This search covers 13 crystals of space group Cmcm. The target is a minimum direct gap of 3.082 eV, within 0.200 eV, and each candidate gets its own r2SCAN run in GPAW 26.7.0. We already have the formation energy of every candidate from earlier calculations. The table shows them.

\begin{tabular}{lr}
\hline
candidate & formation energy (eV/atom) \\
\hline
CuAgSe & -0.11 \\
CaCo2O4 & -1.75 \\
CsLi2Cl3 & -2.12 \\
SrHfO3 & -3.64 \\
Al2O3 & -2.98 \\
BaSrZr2O6 & -3.59 \\
BaZr2SnO6 & -3.09 \\
CsAg2Cl3 & -1.16 \\
TlPbI3 & -0.91 \\
BaCaZr2O6 & -3.55 \\
CsCu2Cl3 & -1.17 \\
NaPF4 & -2.52 \\
CsAu2Cl3 & -0.83 \\
\hline
\end{tabular}

For crystals of space group Cmcm, those with a higher formation energy mostly have a smaller minimum direct gap. We use this to choose the next candidate.

First candidate: CsCu2Cl3, with 2.304 eV. This is too low, so we pick a crystal with a lower formation energy: CaCo2O4, at -1.75 eV/atom. It gives 0.850 eV. For CaCo2O4, the value moved away from the target. The formation energy does not explain everything, so we keep searching. Since the result is too low, the next candidate has a lower formation energy: BaZr2SnO6, at -3.09 eV/atom, giving 2.954 eV. That is the crystal we were after. The search ends.